Target: band gap of Al3SbAs2 (P3m1) at 0.494 eV ± 0.010 eV. Variable: biaxial strain in the (10-10) plane. Method PBEsol+D3(BJ), program Quantum ESPRESSO 7.5. Geometry from a prior relaxation with r2SCAN. Runs are available only at 0, +0.5, +1 and +1.5 %.

Initial setting 0 %, result 0.649 eV. Result of the first run is above the target. That run already sat at the limit of the range, so the search can only move one way. +1 % gives 0.497 eV. That meets the tolerance. No further runs needed.